To find the pressure at which the mean nearest-neighbour distance of Cu (fcc) comes to 2.4944 Å (within 0.0010 Å), I did a series of PBEsol calculations with VASP 6.6.1. Keep in mind that the calculations can only be done at 0, 1.5, 3, 4.5 and 6 GPa.

I started at 4.5 GPa, which gave 2.5016 Å. With the current value too high, and given that pressure usually brings the atoms closer together, the sensible next step was 6 GPa. It produced 2.4950 Å. With that, the target of 2.4944 Å is met within the tolerance, and the search is done.